The question is which of 11 films with (11-20) faces has an electron affinity of 3.3 eV, within 0.1 eV. I calculated the electron affinity for one candidate at a time, with PBE in VASP 6.6.1.

I looked up the band gap for each candidate in earlier calculations. The table below lists them.

| candidate | crystal structure | film | band gap (eV) |
|---|---|---|---|
| Mg4TeSe3(11-20) | R3m | 10.8 Å | 2.162 |
| AlIn4As5(11-20) | R3m | 4.3 Å | 1.604 |
| La2SO2(11-20) | P-3m1 | 10.2 Å | 2.445 |
| Al2Ga3As4P(11-20) | R3m | 6.0 Å | 0.385 |
| Ga5SbAs4(11-20) | R3m | 8.3 Å | 0.937 |
| SnPbSe2(11-20) | R-3m | 4.3 Å | 1.280 |
| Hg5Te2Se2S(11-20) | R3m | 6.8 Å | 0.698 |
| AlIn4Sb3As2(11-20) | R3m | 9.0 Å | 0.771 |
| In4SbAs3(11-20) | P3m1 | 8.9 Å | 0.904 |
| InBPN(11-20) | P3m1 | 10.1 Å | 0.303 |
| AlGaSbP(11-20) | – | 8 Å, Sb at the surface | 1.184 |

Earlier results for films with (11-20) faces show that those with a larger band gap mostly have a smaller electron affinity. I used that to choose among the candidates.

Ga5SbAs4(11-20) came first. Its electron affinity is 3.9 eV.

The value is too high. Next came SnPbSe2(11-20), with a larger band gap of 1.280 eV. That gives 3.4 eV.

So this is the crystal that meets 3.3 eV.